Selecting a crystal with a target mean nearest-neighbour distance from crystals of space group Cmc2_1

Which of 14 crystals of space group Cmc2_1 reaches a mean nearest-neighbour distance of 2.52 Å, within 0.04 Å? To answer this, the mean nearest-neighbour distance is calculated with PET-MAD-S 1.6 in UPET, one candidate after another. The mean atomic mass of each candidate is already known and is listed in the table below.

| candidate | mean atomic mass (u) |
|---|---|
| PdBi | 157.7 |
| Ba2CdAs2 | 107.4 |
| AlIn2As3 | 80.2 |
| K2SeS2 | 44.3 |
| Si2Ge3Sn | 65.5 |
| In3As2P | 87.5 |
| Ga3As2P | 65.0 |
| Mg3Se2S | 43.8 |
| Ga2InP3 | 57.9 |
| Li4ZrS3O | 25.7 |
| AlB2N3 | 15.1 |
| Al3As2P | 43.6 |
| Mg3Ti2O7 | 23.4 |
| Ti2SN2 | 31.2 |

For crystals of space group Cmc2_1, earlier results indicate that a higher mean atomic mass mostly comes with a larger mean nearest-neighbour distance. This relation is used to direct the search.

The search opens with K2SeS2, for which the mean nearest-neighbour distance comes to 2.65 Å. The result is too high, so a candidate with a lower mean atomic mass is needed, and Ti2SN2, at 31.2 u, gives 1.98 Å. Drawing a straight line through the two most recent results places the target near a mean atomic mass of 41.8 u, so Al3As2P, the closest of those left at 43.6 u, is calculated next and yields 2.40 Å. A linear estimate from the two latest results gives a mean atomic mass of about 47.1 u for the target, and Mg3Se2S, which at 43.8 u comes nearest among the remaining crystals, gives 2.50 Å. With this result, the crystal in question is identified as the one that was sought, after four runs in total.